With PBE in GPAW, the minimum direct gap of 15 crystals of space group Pmm2 is calculated in turn to find one within 0.100 eV of 2.081 eV.

Earlier calculations supply the following values of formation energy:

| candidate | formation energy (eV/atom) |
|---|---|
| Hf2PdPtSiGe | −0.8411 |
| CdPbTeSe | −0.3841 |
| Zn3CdTeSe3 | −0.6130 |
| ZrHf3Se8 | −1.0381 |
| NaYSO | −2.0877 |
| ScTaSn2O6 | −2.2856 |
| BaTi2PbO6 | −2.6785 |
| Ca2TiSnO6 | −2.5783 |
| Sr2NbBiO6 | −2.3722 |
| Zr2PdPtSiGe | −0.8971 |
| Al8AsP7 | −0.6139 |
| Zr2HfGeO8 | −2.8268 |
| Al2In2Sb3P | −0.1875 |
| BaCaHf2O6 | −3.2606 |
| Al3AsP2 | −0.5799 |

In earlier results for crystals of space group Pmm2, formation energy and minimum direct gap mostly move in opposite directions, a higher formation energy coming with lower values of minimum direct gap. The next candidate is chosen accordingly.

1. Calculated first, NaYSO gives 1.963 eV.
2. Too low. Moving to a lower formation energy, the next candidate is Sr2NbBiO6 (−2.3722 eV/atom), which yields 2.129 eV.

The search therefore ends here with the crystal sought.